The band gap of 13 crystals of space group Imm2 that contain arsenic is calculated one candidate after another with PBE in CP2K, until one is within 0.050 eV of 1.455 eV. Before the calculations, the structures were relaxed using PBEsol.

The following table gives the known mean atomic mass of every candidate.

```
candidate    mean atomic mass (u)
TaNbAsP                        95
La2Al2GaAs                     79
AlB2AsP2                       31
SbAsTe2Se                     106
GaIn4As4P                      86
In5As2P3                       82
Al5As2P3                       38
Ga5SbAs4                       77
Ga2InAs2P                      73
Al2In5As6P                     79
AlGa4In2As7                    76
Al4GaAs5                       55
Ga5As2P3                       59
```

The choice was guided by earlier results for crystals of space group Imm2 that contain arsenic, in which a higher mean atomic mass mostly comes with a smaller band gap. The first candidate is Ga5As2P3, with a band gap of 1.146 eV. The value is below the target, and Al4GaAs5, with a lower mean atomic mass of 55 u, is tried next. It gives 1.469 eV. This crystal is therefore the one that was looked for.